### A target band gap among crystals that contain silver

Among 11 crystals that contain silver I want to find one with a band gap of 1.464 eV, within 0.100 eV. The band gap is computed with HSE06 in VASP for one candidate after another. I should add that the structures themselves were relaxed earlier with r2SCAN, not with the method used for these values.

What I have to start with is the mean atomic mass of each candidate, listed below.

```
candidate    structure  mean atomic mass (u)
InAgSe2       I4_1/amd                  95.2
AlAgSiTe4          I-4                  96.2
CuAg              R-3m                  85.7
ZnAg2SnS4         Ama2                  66.0
TaAg         CsCl type                 144.4
CsRbAgBiCl6      F-43m                  74.8
CuAgHgSnTe4        I-4                 125.1
GaCd2AgSe4       I-42m                  89.8
Ag3AsO4            R3c                  57.8
BeAg2GeS4        I-42m                  53.2
Zn2AlAgSeS3         Cm                  55.1
```

I rely on a pattern seen earlier for crystals that contain silver: those with a higher mean atomic mass mostly show a smaller band gap. For CuAgHgSnTe4, the first candidate, I find 0.272 eV. The value falls short, so I look for a lower mean atomic mass and pick InAgSe2, at 95.2 u. Its result is 0.000 eV. The rule of thumb does not hold for InAgSe2, whose result moved away from the target. Evidently the mean atomic mass is not everything. The search goes on. Since the value lies below the target, I choose a crystal with a lower mean atomic mass. This is Zn2AlAgSeS3 (55.1 u), which gives 2.861 eV. Drawing a straight line through the two latest points, I expect the target at a mean atomic mass of about 74.7 u. I take CsRbAgBiCl6, at 74.8 u, the nearest one left, and obtain 2.783 eV. That is too high, so I turn to a crystal with a higher mean atomic mass: GaCd2AgSe4, at 89.8 u. It gives 1.433 eV. That meets the target 1.464 eV within the tolerance, so the search ends with this crystal.